## Finding a crystal with a required longitudinal speed of sound among crystals that contain iron

In this example we ask which of 11 crystals that contain iron has a longitudinal speed of sound of 5.627 km/s, within 0.070 km/s. The longitudinal speed of sound is calculated for one candidate at a time, using SevenNet-l3i5 in SevenNet 0.13.0.

Before we begin, it is helpful to see the mean nearest-neighbour distance of each candidate. The values in the table come from earlier calculations.

| candidate | structure | mean nearest-neighbour distance (Å) |
|---|---|---|
| LaYFe2O6 | P-3m1 | 2.0445 |
| VAlFe2 | Heusler | 2.4715 |
| Fe2RuSn | F-43m | 2.6662 |
| FeCo4Ni3 | P-6m2 | 2.4808 |
| ScFeBi2O6 | R3 | 2.0969 |
| Ti2FeNiO6 | R3 | 1.9201 |
| Fe6Co5Pd | Pmmm | 2.4675 |
| InFe3C | Pm-3m | 2.0919 |
| FeCoNi2 | Pmmm | 2.4486 |
| VFeNi3Pd3 | P-4m2 | 2.5867 |
| FeCo2Pt | P2/m | 2.5887 |

To choose among the candidates, we can draw on earlier results for crystals that contain iron. In these, crystals with a larger mean nearest-neighbour distance mostly have a lower longitudinal speed of sound.

Our starting candidate is VAlFe2, whose longitudinal speed of sound is found to be 6.519 km/s. We are above the target, so we look for a larger mean nearest-neighbour distance. The choice falls on Fe2RuSn, with 2.6662 Å, which gives 4.601 km/s. Assuming a straight line through the two most recent points, the target should correspond to a mean nearest-neighbour distance of about 2.5620 Å. We therefore calculate VFeNi3Pd3, whose mean nearest-neighbour distance of 2.5867 Å is closest, and obtain 4.978 km/s. The result lies below the target. We therefore turn to FeCo4Ni3, which has a smaller mean nearest-neighbour distance of 2.4808 Å, and obtain 5.672 km/s. This is the crystal we were looking for, and the search ends here after four runs.